How the biaxial strain in the (001) plane was adjusted to set the minimum direct gap of W4Se3S5 (Pm)

Our goal was a minimum direct gap of 1.228 eV, within 0.010 eV, for W4Se3S5 (Pm). The question was which biaxial strain in the (001) plane gave this, and we found out by calculation with LDA in VASP 6.6.1. As a first step, done beforehand, the crystal structures had been relaxed with r2SCAN+D3(BJ). We restricted ourselves to 0, +1, +2 and +3 %, because no calculations could be carried out at any other setting.

As a starting point we chose 0 %. The result was 1.323 eV. We had started at one end of the range, and the result there was already too high. Because no setting lay further out on that side, the search could only continue in the other direction. The next run used +1 % and returned 1.320 eV. That step was in the right direction but too short, so we continued to +3 %. It gave 1.130 eV. A straight line through the last two runs reached the target at about +2.0 %. The nearest setting available was +2 %, which gave 1.226 eV. The value lay within the tolerance, and the search was complete after four runs.